This search uses r2SCAN in VASP to find out at which share of Zn replaced by Mg the volume per atom of ZnTe (zinc blende) comes to 29.710 Å³, within 0.300 Å³. Runs can be done only at 0, 25, 50, 75 and 100 %, and at no other settings.

First up is 75 %, giving 32.398 Å³. That is above the target, and a single run does not show which way to move, so a second run is made at 25 %. It gives 29.824 Å³. Close enough to 29.710 Å³, so no further runs are needed.